# A target minimum direct gap among crystals of space group R32

Among 9 crystals of space group R32, which one has a minimum direct gap of 6.360 eV? The tolerance is 0.030 eV. Candidates are calculated one after another with PBE0@PBE in GPAW 26.7.0. All calculations start from structures that PBE had already relaxed. The following table gives the mean atomic mass of all candidates. These values were available before the search.

```
candidate  mean atomic mass (u)
SrZrAl2O6                 32.88
BaHfAl2O6                 46.58
MgHfAl2O6                 35.28
CaZrAl2O6                 28.13
SnO2                      50.24
CaHfAl2O6                 36.85
AlGaO3                    28.94
MgZrAl2O6                 26.55
BaZrAl2O6                 37.85
```

Earlier results indicate a rule for crystals of space group R32. Those with a higher mean atomic mass mostly show a smaller minimum direct gap. The search relies on this rule.

We start with SrZrAl2O6. The calculation gives 6.151 eV. This is too low. A crystal with a lower mean atomic mass is next: AlGaO3, with 28.94 u. It gives 6.318 eV. The target is estimated at a mean atomic mass of about 27.95 u by a straight line through the last two points, and CaZrAl2O6, with 28.13 u, is the closest remaining choice. It gives 6.321 eV. The value is below the target. The next candidate needs a lower mean atomic mass. MgZrAl2O6 has 26.55 u and gives 6.335 eV. This crystal meets the requirement. The search ends after four runs.